We look for the biaxial strain in the (0001) plane that brings the density of states near the Fermi level of TiMn2 (P6_3/mmc) to 1.34 states/eV per atom, to within 0.01 states/eV per atom, calculating with PBE in GPAW. The settings available for the runs were -2, -1, 0, +1 and +2 %, and no others.

Our first run is at 0 %, and it comes out at 1.32 states/eV per atom. That is too low, and one run does not tell us which way to go, so a second run follows at +2 %. It gives 1.37 states/eV per atom. From the last two runs, a linear estimate gives about +0.8 %. We take the nearest available setting, +1 %, and obtain 1.34 states/eV per atom. With this result inside the tolerance, we can stop the search.

To keep track of them, the runs are listed here in the same order in which they were done.

```
strain (%)  DOS within 0.4 eV of the Fermi level (states/eV per atom)
0                                                                1.32
2                                                                1.37
1                                                                1.34
```